### Searching crystals that contain copper for a target Debye temperature

Which of 13 crystals that contain copper reaches a Debye temperature of 239 K, within 10 K? We answer by computing candidates in turn with SevenNet-0 in SevenNet.

Earlier calculations give the mean nearest-neighbour distance of each candidate, as listed below.

| candidate | mean nearest-neighbour distance (Å) |
|---|---|
| Cu5Au5Sn2 (P2_1) | 2.72 |
| YTi2CuO6 (Pmn2_1) | 1.92 |
| TiAl8CoCu2 (P422) | 2.51 |
| Mg5CuO6 (C2/m) | 2.07 |
| Fe2NiCu2 (Immm) | 2.46 |
| Co9Cu5 (Amm2) | 2.43 |
| CuAg2SeC3S2N3 (Cm) | 1.54 |
| Al2NiCu (Cm) | 2.48 |
| CuAgHgSnTe4 (I-4) | 2.69 |
| In2CuPSe2 (I-4m2) | 2.51 |
| Ta3Cu2 (I4/mmm) | 2.71 |
| Hf2CoCu (P4/mmm) | 2.76 |
| CuBiTe2 (R-3m) | 2.93 |

Among crystals that contain copper, those with a larger mean nearest-neighbour distance mostly have a lower Debye temperature, according to earlier results. The search uses this trend.

1. The first candidate is Co9Cu5. Its Debye temperature comes out as 349 K.
2. The result is too high. We therefore pick a crystal with a larger mean nearest-neighbour distance: Ta3Cu2, at 2.71 Å. It gives 177 K.
3. Fitting a straight line to the last two results gives a mean nearest-neighbour distance of about 2.61 Å. Of the candidates left, CuAgHgSnTe4 lies closest with 2.69 Å. The calculation returns 124 K.
4. CuAgHgSnTe4 does not follow the trend. Its result moves away from the target, so the mean nearest-neighbour distance is not the sole guide. The search goes on. Since the value is below the target, we try Fe2NiCu2, with a smaller mean nearest-neighbour distance of 2.46 Å. This gives 339 K.
5. Since the value is above the target, we try TiAl8CoCu2, with a larger mean nearest-neighbour distance of 2.51 Å. This gives 237 K.

This crystal is therefore the one sought, and the search ends.